At what thickness of a film with (110) faces would the band gap of ZnTe (zinc blende) reach 2.05 eV, within 0.03 eV? Calculations with r2SCAN in VASP 6.6.1 were used to find out. Only a fixed set of settings was available for the simulations: 4.4, 8.7, 13.1 and 17.5 Å.

The initial run was made at 4.4 Å and gave 2.72 eV.

The first run had used the setting at one end of the range, and its value came out too high. That left only settings on one side, so the next run used 8.7 Å, which gave 2.33 eV.

The result moved toward the target without reaching it, so the search continued to 13.1 Å, which gave 2.16 eV.

That step went the right way but not far enough, so the next run was at 17.5 Å, further on. It gave 2.07 eV.

With that, the target of 2.05 eV was met, and the search stopped.

All of these runs are collected in the following table, in the order they were carried out.

```json
[
  {"thickness (Å)": 4.4, "band gap (eV)": 2.72},
  {"thickness (Å)": 8.7, "band gap (eV)": 2.33},
  {"thickness (Å)": 13.1, "band gap (eV)": 2.16},
  {"thickness (Å)": 17.5, "band gap (eV)": 2.07}
]
```